A volume per atom of 11.871 Å³, to within 0.900 Å³, is sought among 10 crystals that contain lanthanum. One candidate at a time is calculated with PBE in VASP.

The candidates are listed below together with their known mean atomic mass.

```
candidate           mean atomic mass (u)
LaMgHg2 (Heusler)                    141
LaYNi2S6 (P4/mmm)                     54
LaGe (Cmcm)                          106
KLaWO4 (I4mm)                         61
La3Pb (Cu3Au type)                   156
La2Cr7Ni (I4_1md)                     70
La2LuAl3O9 (Cmmm)                     45
La2Sn (P6_3/mmc)                     132
CaLa2Hf (P-3m1)                      124
La4Ga12Ni (Im-3m)                     85
```

The choice is guided by earlier results for crystals that contain lanthanum, in which the volume per atom is mostly larger where the mean atomic mass is higher.

The search is begun with CaLa2Hf, for which 33.460 Å³ is obtained. Since the result is too high, a lower mean atomic mass is required. The candidate La2LuAl3O9 (45 u) gives 10.691 Å³. A straight line through the last two results puts the target at a mean atomic mass of about 49 u. Of the candidates left, LaYNi2S6 comes nearest, at 54 u. It gives 18.386 Å³. On the basis of the results obtained and the rule by which the search was guided, the wanted crystal is expected to have a mean atomic mass between 45 u and 54 u. No untried candidate falls within this range, and the search is therefore closed without a match. The closest result, 10.691 Å³, was obtained for La2LuAl3O9.